Which of 10 crystals that contain titanium has a formation energy of -2.174 eV/atom, within 0.100 eV/atom? I calculated the formation energy with PBEsol in GPAW, one candidate at a time.

Values of the mean nearest-neighbour distance from earlier calculations are available for all candidates. They are listed here.

```
candidate         mean nearest-neighbour distance (Å)
La2TiBiO6 (R3)                                  2.105
Ti6Si2Ge (P-62m)                                2.578
TiW (CsCl type)                                 2.721
Ti4Pb2ClO9F (Cm)                                2.008
Li4TiS4 (I-42m)                                 2.349
TiGaNi (P-62m)                                  2.478
Ti5NiSi2B (Amm2)                                2.377
ZrTiS2O2 (Cmmm)                                 2.162
LaTi2RuO6 (Cm)                                  2.004
TiAl4Mo (P2/c)                                  2.707
```

I relied on a trend seen in earlier results for crystals that contain titanium: where the mean nearest-neighbour distance is larger, the formation energy is mostly higher as well. For the first candidate, Ti5NiSi2B, the formation energy is -0.680 eV/atom. That is too high, so I turned next to a crystal with a smaller mean nearest-neighbour distance: LaTi2RuO6, whose mean nearest-neighbour distance is 2.004 Å. It gives -2.461 eV/atom. A straight line through the last two results puts the target at a mean nearest-neighbour distance of about 2.064 Å. Of the remaining candidates, La2TiBiO6 comes closest (2.105 Å), and it gives -2.754 eV/atom. The result for La2TiBiO6 moved away from the target, against the rule of thumb, so the mean nearest-neighbour distance is not all that counts. I continue the search. Since the result is too low, the next candidate has a larger mean nearest-neighbour distance. I chose ZrTiS2O2 (2.162 Å), which gives -2.155 eV/atom. This crystal meets the target of -2.174 eV/atom, and I ended the search here.